## Dependence of the lattice parameter c of Si3Ge3N8 (Pm) on share of Ge replaced by Hf

The question is which share of Ge replaced by Hf gives Si3Ge3N8 (Pm) a lattice parameter c of 8.16 Å, allowing 0.01 Å. It is settled by PET-OMat-S calculations in UPET. The data cover the settings 0, 33.3, 66.7 and 100 % and no others.

Starting at 33.3 % yields 7.98 Å.

Since one run cannot show the direction, a second is made at 100 % after this low value. It returns 8.16 Å. With that, the result lies within the tolerance, and the search stops after two runs.